# Share of S replaced by Te as a means of adjusting the lattice parameter a of Cu3SbS4 (I-42m)

The question was at which share of S replaced by Te the lattice parameter a of Cu3SbS4 (I-42m) comes to 7.8999 Å, within 0.0500 Å. We answered it with PBEsol calculations in VASP. No setting other than 0, 25, 50, 75 and 100 % is accessible to the calculations.

We started at 100 % and obtained 8.5269 Å. Starting at the limit of the range, the first run gave too high a value. The remaining settings all lie on one side of it. Of these, 50 % comes next. Its run gives 8.0316 Å. The last two runs define a straight line that meets the target at roughly 37 %. The nearest setting we could use was 25 %, and it gave 7.7819 Å. No available setting meets the tolerance. The results for 25 % and 50 %, two adjacent settings, lie on either side of 7.8999 Å. The better of these is 25 %, giving 7.7819 Å. Interpolating linearly between them, the target would be reached at about 37 %.

The table below lists all runs described above in the order in which they were performed.

| share replaced (%) | a (Å) |
|---|---|
| 100 | 8.5269 |
| 50 | 8.0316 |
| 25 | 7.7819 |